The question is at which strain along [100] under uniaxial stress the band gap of SiO2 (rutile) reaches 8.27 eV, within 0.01 eV. I answered it with GLLB-SC calculations in GPAW 26.7.0. Before these calculations, the structures had been relaxed with PBE, which is another method. For reference, the setup only allows runs at -1, -0.5, 0, +0.5 and +1 %.

The first setting tried is 0 %, which gives 8.24 eV.

Too low. With only one point it isn't clear which way to move, so I tried +1 % next and got 8.19 eV.

The linear estimate from the last two runs is about −0.60 %. I used the nearest available setting, −0.5 %, and got 8.27 eV.

This one is inside the tolerance, which ends the search.